Which of 12 crystals that contain lithium comes to a minimum direct gap of 4.4 eV, within 0.2 eV, was determined through successive PBEsol calculations in SIESTA, one candidate per run.

The table below lists the candidates together with their mean nearest-neighbour distance, taken from earlier calculations.

```
candidate          mean nearest-neighbour distance (Å)
Li3PO4 (I-42m)                                  1.7172
Li2MgZrO4 (I-4m2)                               2.0988
LiAlO2 (I4_1/amd)                               1.9083
Li6BiAsO8 (P2)                                  1.9831
Li3N (P6/mmm)                                   2.0295
NaLi2F3 (I4/mmm)                                2.0114
Li4ZnP2 (R-3m)                                  2.4065
Li2TaNbO6 (P4/m)                                2.0491
NaLi2Sb (Heusler)                               2.9398
Li3TaNb2O9 (Cm)                                 1.9198
LiRhO2 (R-3m)                                   2.0847
LiTa2AgO6 (R32)                                 2.0294
```

For crystals that contain lithium, earlier calculations indicate that the minimum direct gap is mostly smaller where the mean nearest-neighbour distance is larger. The search made use of this. For Li6BiAsO8, the first crystal calculated, the minimum direct gap is 1.6 eV. Too low a value calls for a smaller mean nearest-neighbour distance, so LiAlO2, with 1.9083 Å, follows and gives 6.1 eV. Drawing a straight line through the last two points suggests a mean nearest-neighbour distance of roughly 1.9366 Å, and Li3TaNb2O9, at 1.9198 Å, is the closest candidate left. Its value is 2.8 eV. The search ended without a match. Taken together, the results and the rule that guided the search place the sought crystal at a mean nearest-neighbour distance between 1.9083 Å and 1.9198 Å, yet none of the remaining candidates falls within that interval. The closest value obtained was that of Li3TaNb2O9, at 2.8 eV.